We search for the share of Zn replaced by Cd that brings the mean nearest-neighbour distance of MgZn5O6 (C2) to 2.048 Å within 0.004 Å, using PBEsol in VASP. We can run calculations only at 0, 20, 60, 80 and 100 %.

At 100 %, the first run yields 2.103 Å. The search opens at the extreme end of the range, and the result there is too high. That leaves settings on one side only. We run 80 % next and obtain 2.046 Å. That result meets the tolerance, and the search ends after two runs.